**Controlling the mean nearest-neighbour distance of TiSi (Pnma) by pressure**

Calculations with PBE in Quantum ESPRESSO 7.5 serve to find the pressure that brings the mean nearest-neighbour distance of TiSi (Pnma) to 2.4708 Å, to within 0.0050 Å. Calculations are available only at 0, 5, 10 and 20 GPa, so the answer must be chosen from these settings.

A first calculation at 5 GPa yields 2.4618 Å. The value so far is too low. Since pressure usually brings the atoms closer together, the next run uses 0 GPa, which gives 2.4867 Å. Neither 0 GPa nor 5 GPa reaches 2.4708 Å within the tolerance, although their results enclose it and the two settings are neighbours. The better of them is 5 GPa, giving 2.4618 Å. A straight line between their results meets the target at about 3.2 GPa.